The question was at which share of Ge replaced by Si the transverse speed of sound of Ge (diamond) would come to 3.4 km/s, with a tolerance of 0.1 km/s. Calculations with PBE in GPAW 26.7.0 were used to answer it. Only the settings 25, 62.5, 87.5 and 100 % were accessible to the calculations.

At 100 %, the first calculation gave 5.2 km/s. The opening run sat at one end of the range of settings, and its result was too high. That left settings on one side only, and the run at 62.5 % that followed gave 4.1 km/s. Drawing a straight line through the last two results gave about 39 % for the target. The run at 25 %, the nearest possible setting, gave 3.4 km/s. This met the requirement, and no further runs were made.